Candidates: 12 crystals of space group Cm. Target Young's modulus 39 GPa ± 4 GPa. One calculation per candidate, PBEsol, the unnamed code.

Mean nearest-neighbour distance for each candidate, from earlier calculations:

```json
[
  {"candidate": "Sc2AlIn3N6", "mean nearest-neighbour distance (Å)": 2.02},
  {"candidate": "LuY3O6", "mean nearest-neighbour distance (Å)": 2.23},
  {"candidate": "MgZn4CdO6", "mean nearest-neighbour distance (Å)": 1.98},
  {"candidate": "Li2MgSiSe3S", "mean nearest-neighbour distance (Å)": 2.30},
  {"candidate": "Al2GaAsP2", "mean nearest-neighbour distance (Å)": 2.38},
  {"candidate": "AlGaIn3As5", "mean nearest-neighbour distance (Å)": 2.51},
  {"candidate": "AlGa5As2P4", "mean nearest-neighbour distance (Å)": 2.37},
  {"candidate": "GaBP2", "mean nearest-neighbour distance (Å)": 2.06},
  {"candidate": "LuY2ScO6", "mean nearest-neighbour distance (Å)": 2.12},
  {"candidate": "Al3In5As4P4", "mean nearest-neighbour distance (Å)": 2.47},
  {"candidate": "Cd3HgTeSe2S", "mean nearest-neighbour distance (Å)": 2.60},
  {"candidate": "AlGaIn2Sb3As", "mean nearest-neighbour distance (Å)": 2.60}
]
```

Earlier results for crystals of space group Cm show that a larger mean nearest-neighbour distance mostly goes with a lower Young's modulus. This guides the choice of candidates here.

Start with Al3In5As4P4: 86 GPa. Above target, so larger mean nearest-neighbour distance next: Cd3HgTeSe2S, mean nearest-neighbour distance 2.60 Å, gives 40 GPa. That meets the target of 39 GPa, so this crystal is the one looked for. Stopped after two runs.